Which biaxial strain in the (0001) plane gives Si5SnC6 (P3m1) a volume per atom of 11.44 Å³, within 0.02 Å³? This is found by calculation, with GFN1-xTB in tblite. The choice is restricted to -2.4, -1.6, -0.8 and 0 %.

A first run is made at 0 %. It gives 11.59 Å³. -0.8 % is tried next because the value so far is too high and stretching a crystal usually gives it more volume. The result is 11.44 Å³. That meets the target of 11.44 Å³ within the tolerance, so no further runs are needed.